Sought: a crystal, out of 8 crystals of space group P-4m2, whose transverse speed of sound is within 0.04 km/s of 5.79 km/s. Method: PET-OMAD-S. Program: UPET. One candidate per run. Each candidate is listed with its mean atomic mass, which is already known.

| candidate | mean atomic mass (u) |
|---|---|
| In3AgAs2Se2 | 95.0 |
| Si7Ge8Sn | 56.0 |
| Be4Te3Se | 62.2 |
| GaIn3N4 | 58.8 |
| Li2Zn2AsP | 41.8 |
| B2SbAs | 54.6 |
| Al3InP4 | 40.0 |
| GeSiC2 | 31.2 |

In earlier results for crystals of space group P-4m2, mean atomic mass and transverse speed of sound mostly move in opposite directions, with a higher mean atomic mass corresponding to a lower transverse speed of sound. Candidates are chosen accordingly.

First, In3AgAs2Se2 is calculated, giving 1.84 km/s.

The result is too low. Al3InP4, with a lower mean atomic mass of 40.0 u, follows and gives 3.49 km/s.

Too low. Moving to a lower mean atomic mass, GeSiC2 (31.2 u) is calculated next and gives 5.80 km/s.

With a deviation from 5.79 km/s inside the tolerance, this crystal is the one sought.